Goal: among 10 films that contain palladium, one with a maximum atomic spin moment of 3.1 μB, within 0.1 μB. The maximum atomic spin moment is calculated per candidate with PBE in SIESTA. Structure relaxation was done separately, with PBEsol, before these runs.

Previous calculations provide the density of states near the Fermi level of each candidate. The table lists them.

```
candidate          crystal structure                    film  DOS within 0.2 eV of the Fermi level (states/eV per atom)
NiPd(11-20)                     R-3m                   5.3 Å                                                        1.7
Ni3PdPt2(100)                      –  8 Å, Pt at the surface                                                        1.5
CoNiPd(110)                     I4mm                   5.5 Å                                                        1.3
FePd(11-20)                     R-3m                   8.0 Å                                                        0.8
InNi3Pd(100)                       –  7 Å, In at the surface                                                        1.4
Co3Pd(110)                      Pmmm                   8.3 Å                                                        1.0
Mn2NiPd(110)                       –  8 Å, Mn at the surface                                                        0.5
MnCrNiPd(110)                      –  8 Å, Cr at the surface                                                        1.1
Fe3Ni5Pd2B10(010)                  –  7 Å, Pd at the surface                                                        0.4
NiCuPd2(110)                       –  8 Å, Cu at the surface                                                        1.4
```

The search is guided by earlier results for films that contain palladium: where the density of states near the Fermi level is higher, the maximum atomic spin moment is mostly smaller.

We start with CoNiPd(110) and obtain a maximum atomic spin moment of 2.0 μB.

This is too low, so the next candidate has a lower density of states near the Fermi level: Co3Pd(110), with 1.0 states/eV per atom. It gives 1.8 μB.

With Co3Pd(110) the result got worse, contrary to the rule of thumb. This shows that the density of states near the Fermi level is only a rough guide. We continue. We need a higher value and therefore a lower density of states near the Fermi level. The next candidate, Mn2NiPd(110) (0.5 states/eV per atom), yields 4.0 μB.

Drawing a straight line through the last two results gives a density of states near the Fermi level of about 0.7 states/eV per atom for the target. Next, then, is FePd(11-20) (0.8 states/eV per atom), with 3.1 μB.

With this result the target of 3.1 μB is met, and the search among the crystals is complete.